PBE calculations in CP2K 2026.2 are used to identify, among 9 crystals of space group P-3m1 that contain oxygen, a crystal whose net spin moment per atom equals 0.82 μB within 0.03 μB. One candidate is calculated at a time. For each candidate, the density of states near the Fermi level obtained in earlier calculations is summarised in the table below.

```
candidate  DOS within 0.2 eV of the Fermi level (states/eV per atom)
HfZnCu2O4                                                        0.6
Li2CoNiO4                                                        0.5
YScMn2O6                                                         0.1
LuScMn2O6                                                        0.1
ScMnAu2O4                                                        0.2
LaTiAl2O6                                                        0.4
ZnCu2SiO4                                                        0.4
ScFeAu2O4                                                        0.3
ScTiAl2O6                                                        0.2
```

For crystals of space group P-3m1 that contain oxygen, it is known from earlier results that the net spin moment per atom is mostly smaller where the density of states near the Fermi level is higher. This relation is applied when candidates are chosen.

A value of 0.00 μB is obtained for ZnCu2SiO4, the first candidate. The value falls short of the target, so a candidate with a lower density of states near the Fermi level is chosen. For YScMn2O6 (0.1 states/eV per atom), 0.80 μB is obtained. This result is within the tolerance, so this crystal was identified as the one sought.